## Setting biaxial strain in its plane to reach a chosen electron affinity in MnCu2Br6 (single layer)

The aim is to find the biaxial strain in its plane at which MnCu2Br6 (single layer) attains an electron affinity of 5.912 eV (tolerance 0.005 eV). Calculations with LDA in GPAW are used to answer this. The crystal structures had been relaxed beforehand with PBE. Only the settings 0, +0.75, +1.5 and +3 % are accessible to the calculations.

The run at +1.5 % returns 5.867 eV. A second run is needed to find the direction, the first value being too low. It is made at 0 % and gives 5.814 eV. On a linear estimate from the last two runs, about +2.77 % is required. The run at +3 %, closest to this, gives 5.915 eV. This lies within the tolerance, and the search ends here.